# Tuning the band gap of ScAlO3 (Pnma) through the biaxial strain in the (010) plane

We determine, through calculations with mBJ in VASP, the biaxial strain in the (010) plane at which the band gap of ScAlO3 (Pnma) equals 5.87 eV within 0.02 eV. The calculations start from structures that had already been relaxed with PBEsol. Only the settings -1.5, -0.75, 0, +0.75 and +1.5 % were available for the calculations, and any answer must be drawn from them.

At 0 %, the initial run gives 5.78 eV.

That value falls short of the target, but one run alone does not tell which way to move, so we add a run at +1.5 %, which gives 5.57 eV.

The straight line through the two latest points crosses the target at about -0.64 %, and the nearest available setting, -0.75 %, yields 5.86 eV.

The value is therefore acceptable, and the search concludes after three runs in total.